This search covers 16 crystals that contain arsenic. We seek a mean nearest-neighbour distance of 1.850 Å within 0.040 Å. Each candidate is calculated in turn with PBEsol in VASP 6.6.1.

We already know the mean atomic mass of all candidates. The table shows it.

| candidate | mean atomic mass (u) |
|---|---|
| ZrAs (NiAs type) | 83.07 |
| CrCoAsP (P3m1) | 54.21 |
| In5As2P3 (Imm2) | 81.69 |
| GaInAsN (Pm) | 68.37 |
| TaGaAs (C2) | 108.53 |
| Cs2YAsSe (P-6m2) | 101.72 |
| SnAs (zinc blende) | 96.82 |
| Ga3BAs4 (P3m1) | 64.96 |
| Cs2SiAsP (Ima2) | 79.96 |
| K4ZnAs2 (R-3m) | 53.09 |
| CaPd2As2 (P4/mmm) | 80.55 |
| GaB2As3 (Imm2) | 52.68 |
| Al7InSb3As2P3 (Pm) | 56.98 |
| Ta2NbAsO10 (Cm) | 49.27 |
| RbSr2AsI2 (P-6m2) | 98.24 |
| Nb2Cd3As4 (P-43m) | 91.41 |

For crystals that contain arsenic, mean atomic mass and mean nearest-neighbour distance mostly rise together in earlier results. A higher mean atomic mass therefore suggests a larger mean nearest-neighbour distance. For Cs2YAsSe, the first candidate, the mean nearest-neighbour distance is 3.112 Å. Too high, so a crystal with a lower mean atomic mass is tried: Ta2NbAsO10, at 49.27 u, which gives 1.862 Å. This is the crystal sought. In total, two runs were made.